**On the dependence of the lattice parameter a of Tc (hcp) on pressure**

This section determines the pressure at which Tc (hcp) attains a lattice parameter a of 2.674 Å, within 0.002 Å, using PBEsol calculations carried out in ABINIT 10.8.3. Calculations are available at 0, 5, 10 and 20 GPa and at no other settings.

A first calculation is made at 5 GPa and returns 2.711 Å.

The value so far is too high. Since pressure usually shortens the lattice parameters, the next setting is 10 GPa, which gives 2.698 Å.

A straight line through the last two runs reaches the target at about 19.2 GPa. The nearest available setting is 20 GPa, which gives 2.675 Å.

That is close enough to the target of 2.674 Å, so no further run is needed.

Gathered here, in the order of their execution, are all the runs described in this section.

\begin{tabular}{lr}
\hline
pressure (GPa) & a (Å) \\
\hline
5 & 2.711 \\
10 & 2.698 \\
20 & 2.675 \\
\hline
\end{tabular}